Here the search runs over 14 crystals that contain molybdenum. The aim is a minimum direct gap of 1.70 eV, within 0.03 eV, and each candidate is calculated separately with PBE in FLEUR. Before these calculations were made, the structures were relaxed with PBE+D3(BJ), a different method. The table below gives the mean atomic mass of each candidate, which is known beforehand.

| candidate | structure | mean atomic mass (u) |
|---|---|---|
| MoAsF | R3m | 63 |
| MoSe2 | R3m | 85 |
| MoAsBr | R3m | 84 |
| WMoS4 | Pm | 68 |
| MoTeSe | P-6m2 | 101 |
| WMoSe4 | Pmmn | 99 |
| MoS2 | P6_3/mmc | 53 |
| MoSe2 | P6_3/mmc | 85 |
| Mo2Se3S | P3m1 | 77 |
| MoTeSe | R3m | 101 |
| MoTeS | P6_3mc | 85 |
| W3MoS8 | P-6m2 | 75 |
| WMoTe2S2 | P3m1 | 100 |
| W2Mo2Se5S3 | P3m1 | 88 |

Within crystals that contain molybdenum, earlier results show a higher mean atomic mass mostly paired with a smaller minimum direct gap, and this is what guides the choice here.

We begin with WMoSe4 and obtain 1.06 eV.

Too low. Following the rule of thumb, we choose WMoS4, whose mean atomic mass of 68 u is lower, and find 1.59 eV.

Joining the last two results by a straight line, we expect the target at a mean atomic mass of about 62 u. Among those left, MoAsF (63 u) is nearest and gives 1.32 eV.

Contrary to the rule of thumb, MoAsF lies further from the target. Evidently the mean atomic mass is not the whole story, and we continue. To bring the value up, we move to a lower mean atomic mass and take MoS2, at 53 u. The calculation gives 1.70 eV.

MoS2 meets the target with 1.70 eV, after four runs.